Using the unnamed code with HISS, we calculate the change in volume per atom of 11 point defects in crystals that contain palladium one by one until one comes to 1.1 %, within 0.1 %. Earlier calculations already provide the distance to the site's neighbours for every candidate, listed here.

```
candidate  crystal structure                      defect  mean distance to neighbours (Å)
AgPd2Sn               P4/mmm  Au-doped, cell of 32 atoms                            2.862
AlPd                   P2_13  Au-doped, cell of 32 atoms                            2.811
Pd                       fcc                    12.5% Re                            2.759
Ti2PdPt9              P4/mmm  Cu-doped, cell of 24 atoms                            2.704
BaZnPdSb2             P4/nmm  Bi-doped, cell of 30 atoms                            2.839
Ti3Pd5                P4/mmm  Hf-doped, cell of 32 atoms                            2.953
PdTe2              CdI2 type  Ni-doped, cell of 27 atoms                            2.577
CuPd2Sn               P4/mmm                      25% Pb                            2.836
Au2PdSn3                R-3c                    16.7% Ga                            2.689
In7Pd3                 Im-3m  Ni-doped, cell of 40 atoms                            2.716
PdPt2                 I4/mmm  Ga-doped, cell of 27 atoms                            2.728
```

The choice is guided by earlier results for point defects in crystals that contain palladium: where the distance to the site's neighbours is larger, the change in volume per atom is mostly larger as well. Starting with Ga-doped PdPt2, we obtain -0.3 %. Since the value is below the target, we turn to Bi-doped BaZnPdSb2, with a larger distance to the site's neighbours of 2.839 Å. It returns 0.7 %. A linear estimate from the last two results gives a distance to the site's neighbours of about 2.883 Å. The closest remaining candidate is Au-doped AgPd2Sn, at 2.862 Å, which yields 0.6 %. Au-doped AgPd2Sn did not follow the expected trend: its result lies further from the target. Other factors besides the distance to the site's neighbours matter, and the search continues. Since the value is below the target, we turn to Hf-doped Ti3Pd5, with a larger distance to the site's neighbours of 2.953 Å. It returns 1.1 %. The result is close enough to 1.1 %, and this crystal completes the search.